Aim: find among 9 crystals that contain cobalt one whose volume per atom is 10.66 Å³, within 0.10 Å³. Candidates are run one by one with PBEsol in Quantum ESPRESSO 7.5. Each candidate's mean atomic mass is already on hand and is given in the table below.

| candidate | mean atomic mass (u) |
|---|---|
| FeCoPd (Pmm2) | 74 |
| HfGa2Co2 (I4/mmm) | 87 |
| Mg2Cd3Co3O8 (Pm) | 43 |
| CoCu3Ag (I4mm) | 71 |
| Co2Pd (Immm) | 75 |
| Co2Ru (CdI2 type) | 73 |
| GaCo6PdN2 (P4/mmm) | 56 |
| CdCoAs (P4/nmm) | 82 |
| FeCoNi (P3m1) | 58 |

The choice is steered by earlier results for crystals that contain cobalt, in which mean atomic mass and volume per atom mostly rise together, a higher mean atomic mass going with a larger volume per atom.

A first run on FeCoPd returns a volume per atom of 12.34 Å³. Above target, hence a candidate with a lower mean atomic mass: FeCoNi, with 58 u, giving 10.66 Å³. That matches the target of 10.66 Å³. Search closed after two runs.